The following question is considered: which of 14 crystals that contain niobium has a maximum zone-centre phonon frequency without LO shift of 424.85 cm⁻¹, within 30.00 cm⁻¹? The maximum zone-centre phonon frequency without LO shift is obtained with r2SCAN in the unnamed code, one candidate after another.

The mean nearest-neighbour distance of each candidate is known from earlier calculations and is listed in the table below.

```
candidate  structure  mean nearest-neighbour distance (Å)
TaNbAg2       P4/mmm                                2.788
LaNbS4        I4_1/a                                2.406
NbWSiC          P3m1                                2.308
NbSi2         I4/mmm                                2.680
Nb2W3         I4/mmm                                2.769
Sr2LaNbO6      Fm-3m                                2.227
NbGaPb2O6       Amm2                                2.030
Sr2NbGaO6      Fm-3m                                2.135
ZrNb2RuN4      P-6m2                                2.199
NbVCN           P3m1                                2.115
Sr3Nb2O8        R-3m                                1.986
Mg2Nb2O7        C2/m                                1.887
Ta3NbC4        Pm-3m                                2.234
Ta2NbCN2       P-6m2                                2.228
```

Among crystals that contain niobium, earlier results indicate that the maximum zone-centre phonon frequency without LO shift is mostly lower where the mean nearest-neighbour distance is larger. The candidates are selected with this in mind.

A value of 923.45 cm⁻¹ results for Mg2Nb2O7, the first candidate.

The value is too high. The next candidate is therefore LaNbS4, whose mean nearest-neighbour distance is larger, at 2.406 Å, and for which 422.82 cm⁻¹ is obtained.

This crystal is therefore the one that was sought, and the search ends.